This entry records a search for the pressure at which ZrSi2GeO8 (C2/m) attains a lattice parameter c of 4.413 Å to within 0.002 Å, using r2SCAN in VASP. For this question the available runs cover 0, 2, 4, 6 and 8 GPa only.

The first run, at 0 GPa, gives 4.425 Å.

Given that pressure usually shortens the lattice parameters, a result that is too high calls for a move toward 2 GPa. The run there gives 4.413 Å. The value is close enough to the target of 4.413 Å, which ends the search after two runs.